Among 13 point defects in crystals that contain antimony, I looked for one with a change in volume per atom of -4.68 % (within 0.40 %), calculating the candidates one after another with PBE+D3(BJ) in Quantum ESPRESSO 7.5.

From earlier calculations, the distance to the site's neighbours of each candidate is already known:

| candidate | crystal structure | defect | mean distance to neighbours (Å) |
|---|---|---|---|
| InSb3Te3Se3 | R3m | 16.7% Sn | 2.931 |
| PbBi2Sb2Te7 | P3m1 | Mg-doped, cell of 36 atoms | 2.977 |
| BiSb3Te3Se3 | R3m | As-doped, cell of 30 atoms | 2.788 |
| BiSbTe3 | R-3m | 16.7% P | 2.735 |
| In2BiSb | P4mm | Te-doped, cell of 32 atoms | 3.029 |
| Sb2Se3 | R-3m | I-doped, cell of 35 atoms | 3.200 |
| SbSeI | Pnma | Br-doped, cell of 24 atoms | 2.965 |
| SbSBr | Pnma | As-doped, cell of 24 atoms | 2.729 |
| Sb4Te5Se | Pm | 10% P | 2.943 |
| SbTe | P-3m1 | I-doped, cell of 36 atoms | 3.347 |
| Sb2SeSI2 | P2_1/m | 25% Pb | 3.114 |
| BiSb3Se6 | R3m | 16.7% P | 2.713 |
| BiSb3Te6 | R3m | 16.7% P | 2.723 |

Among point defects in crystals that contain antimony, earlier results indicate that a larger distance to the site's neighbours usually goes with a larger change in volume per atom. That trend is used to guide the search.

1. Starting with Te-doped In2BiSb, the calculation gives 0.24 %.
2. Being too high, this calls for a candidate with a distance to the site's neighbours that is smaller. As-doped SbSBr, at 2.729 Å, gives 0.58 %.
3. The result for As-doped SbSBr moved away from the target, against the rule of thumb, so the distance to the site's neighbours is evidently not all that matters. The search continues regardless. As the result lies above the target, the search continues with BiSb3Se6 with 16.7% P, where the distance to the site's neighbours is smaller at 2.713 Å, and obtains -4.85 %.

That matches the target of -4.68 %, and the search ends after three runs.